# Data on SnSeS (P-3m1): biaxial strain in the (0001) plane and the resulting volume per atom

The volume per atom of SnSeS (P-3m1) is to be brought to 23.65 Å³, within 0.03 Å³, by adjusting the biaxial strain in the (0001) plane. Each setting is calculated with PBE+D3(BJ) using the unnamed code. Calculations are available only at the following settings: -2.4, -1.6, -0.8 and 0 %.

The first run, at 0 %, gives 24.04 Å³. As the result to date is too high, and because stretching a crystal usually gives it more volume, the search moves to -1.6 %. This gives 23.63 Å³. The result agrees with the target of 23.65 Å³ within the tolerance, so the search stops here. Between the runs, interpolation puts exactly 23.65 Å³ at about -1.522 %.